Using PBEsol in VASP 6.6.1, the band gap of 13 crystals of space group R3m that contain selenium is calculated one at a time until one comes to 0.304 eV, within 0.050 eV.

The table below gives the known mean atomic mass of each candidate.

| candidate | mean atomic mass (u) |
|---|---|
| TiSn3TeSe3S4 | 75 |
| FeBiSe3 | 100 |
| Mg3Hg2SeS4 | 68 |
| CdCoSe2 | 82 |
| InAuSeS | 106 |
| CrAgSe2 | 79 |
| Na4Sb4Se7S | 73 |
| AgAsSeS | 73 |
| ZnBe3SeS3 | 33 |
| Zn5TeSe2S2 | 68 |
| Zn3Be2SeS4 | 42 |
| CuGeBiSe | 106 |
| MgCd4SeS4 | 68 |

What helps here is that, for crystals of space group R3m that contain selenium, earlier results show a higher mean atomic mass mostly going with a smaller band gap. I picked candidates on that basis.

I started with InAuSeS, which gave 0.000 eV. That is too low, so the next candidate has a lower mean atomic mass: FeBiSe3, with 100 u. It gave 0.000 eV. The result lies below the target. The next candidate was CdCoSe2, with a lower mean atomic mass of 82 u, and it gave 0.000 eV. Too low, so the search moved to a lower mean atomic mass. The next candidate, Na4Sb4Se7S with 73 u, gave 0.616 eV. Drawing a straight line through the last two results, the target should lie near a mean atomic mass of 78 u. The closest remaining candidate is CrAgSe2 (79 u), which gave 0.283 eV. That matches the target of 0.304 eV within the tolerance, so this is the crystal I was looking for. It took five runs to find it.